Screening crystals that contain magnesium for a chosen elastic constant C44

The task is to find, among 15 crystals that contain magnesium, a crystal with an elastic constant C44 of 41.2 GPa, give or take 2.0 GPa. We compute the candidates one by one with SevenNet-l3i5 in SevenNet. The table lists the mean nearest-neighbour distance of each candidate from earlier calculations.

```
candidate   structure  mean nearest-neighbour distance (Å)
MgZn2HgTe4      I-42m                               2.7304
La2MgSiO6         R-3                               1.9740
Mg2ZnCdO4      P4/mmm                               2.2263
BaMg2Bi2        P-3m1                               3.1108
MgZnCdSe3        P3m1                               2.5616
MgCu2SiO4       P-3m1                               1.8802
Mg2InN           R-3m                               2.4410
MgSc3C          Pm-3m                               2.4855
MgZnCd2S4        P3m1                               2.4562
MgHg2SeS2        P3m1                               2.5761
MgSnBi2           R3m                               2.9325
MgSiP2          I-42d                               2.3382
MgCd2S3          P3m1                               2.5173
Mg4SiSnO8        P3m1                               1.8778
Mg6TeS5          P3m1                               2.4903
```

For crystals that contain magnesium, those with a larger mean nearest-neighbour distance mostly have a lower elastic constant C44. We use this to choose the next candidate.

1. The first candidate is MgCd2S3. Its elastic constant C44 comes out as 13.8 GPa.
2. Too low. Next is La2MgSiO6, whose mean nearest-neighbour distance is smaller, at 1.9740 Å. The result is 49.1 GPa.
3. Fitting a straight line to the last two results points to about 2.0956 Å in mean nearest-neighbour distance. Among those left, Mg2ZnCdO4 is nearest with 2.2263 Å. Its result is 73.1 GPa.
4. This breaks the rule of thumb: Mg2ZnCdO4 lands further from the target. The mean nearest-neighbour distance is only a rough guide. The search goes on. Since the result is too high, the next candidate has a larger mean nearest-neighbour distance: Mg6TeS5, at 2.4903 Å, giving 16.1 GPa.
5. From the last two results, a straight line gives about 2.3740 Å for the mean nearest-neighbour distance. We take MgSiP2 (2.3382 Å) and get 41.6 GPa.

This crystal is the one we were looking for.